**Determination of the biaxial strain in the (001) plane that gives HfTi2SiO8 (C2/m) a specified strain normal to the plane**

For HfTi2SiO8 (C2/m), the biaxial strain in the (001) plane is varied until the calculated strain normal to the plane equals 2.3 % within 0.2 %. All runs use PBE in VASP. Only the following settings can be evaluated: -2, -1, +1 and +2 %.

The first run, at +1 %, gives -1.1 %. At this stage the result is too low. It is known that a crystal that is stretched in a plane usually gets thinner across it. The search therefore moves to -1 %, where the value is 1.1 %. Using a linear estimate from the last two runs, the target lies at about -2.1 %. The nearest available setting, -2 %, gives 2.2 %. This meets the tolerance, and the search is complete after three runs.